**Searching among crystals of three elements for a given effective electron mass**

The task: find which of 13 crystals of three elements reaches an effective electron mass of 0.37 mₑ, within 0.03 mₑ, calculating one candidate at a time with PBEsol in VASP 6.6.1.

Earlier calculations supply the following values of minimum direct gap:

```
candidate         structure  minimum direct gap (eV)
TlAg2I3                Cmcm                      2.0
ZrSi3O8                Immm                      3.1
Zn2HgTe3              I-4m2                      0.4
CsRbI2               P4/mmm                      3.5
GaIn4P5                Imm2                      0.7
MgZn7O8                P3m1                      0.9
BaNaF3     cubic perovskite                      6.1
InAsO4               P3_121                      2.5
CsAlSe2               Fd-3m                      0.6
Ba2Nb2O7             Cmc2_1                      2.7
AlAuS2             P6_3/mmc                      1.7
TiSi3C4               P-4m2                      1.3
Mg6As3P                R-3m                      0.7
```

For crystals of three elements, earlier results link a larger minimum direct gap to a larger effective electron mass in most cases, which guides the choice of candidate.

1. The first candidate is MgZn7O8, with an effective electron mass of 0.16 mₑ.
2. The value is too low, so TlAg2I3 is tried next for its larger minimum direct gap of 2.0 eV. It gives 0.23 mₑ.
3. That is too low, so a crystal with a larger minimum direct gap comes next: InAsO4, with 2.5 eV. It gives 0.37 mₑ.

Being close enough to 0.37 mₑ, this crystal ends the search.